Matching a required electron affinity within a set of films that contain nitrogen

This entry documents a search among 8 films that contain nitrogen for an electron affinity of 4.100 eV (tolerance 0.100 eV), evaluating candidates individually with PBE+D3(BJ) in CP2K.

Each candidate's mean nearest-neighbour distance has already been calculated. The values are given in the table below.

\begin{tabular}{lrrr}
\hline
candidate & crystal structure & film & mean nearest-neighbour distance (Å) \\
\hline
Ge3N4(0001) & P6\_3/m & 4.7 Å & 1.806 \\
Sr2NF(11-20) & – & 8 Å, F at the surface & 2.455 \\
Al2GaN3(010) & Imm2 & 4.7 Å & 1.837 \\
Ga5P3N2(110) & – & 10 Å, N at the surface & 2.144 \\
InN(11-20) & wurtzite & 5.4 Å & 2.123 \\
Sr4N2ClF(11-20) & – & 8 Å, Cl at the surface & 2.499 \\
Sr4BrN2F(11-20) & – & 8 Å, Br at the surface & 2.503 \\
Al4As3N(10-10) & – & 14 Å, N at the surface & 2.254 \\
\hline
\end{tabular}

In earlier results for films that contain nitrogen, the electron affinity was mostly smaller when the mean nearest-neighbour distance was larger. This tendency is used to select among the candidates. The first candidate is InN(11-20), with an electron affinity of 4.882 eV. The value is above the target. Next comes a crystal with a larger mean nearest-neighbour distance: Al4As3N(10-10), at 2.254 Å. Its result is 3.908 eV. A linear estimate from the last two results places the target near a mean nearest-neighbour distance of 2.228 Å. The closest remaining candidate is Ga5P3N2(110), at 2.144 Å, which yields 4.830 eV. After three runs, the search is complete and has not found the wanted crystal. The interval from 2.144 Å to 2.254 Å is where its mean nearest-neighbour distance is expected to lie, judging by the results so far and the search rule, yet no remaining candidate falls inside it. The value closest to the aim of 4.100 eV was 3.908 eV, obtained for Al4As3N(10-10).